We want to find the pressure at which InAgS2 (R-3m) has a density of 6.9 g/cm³, to within 0.1 g/cm³, using r2SCAN in the unnamed code. Because runs can only be done at 0, 4, 8 and 16 GPa, the question has to be settled at one of these settings.

A first run at 0 GPa comes out at 6.0 g/cm³. Our current value is too low. Physics points the way here: pressure raises the density. Following that, we moved to 8 GPa and obtained 6.5 g/cm³. The linear estimate from the last two runs is about 14.4 GPa. The closest setting we can use is 16 GPa, which yields 6.9 g/cm³. This meets the tolerance, and the search is finished.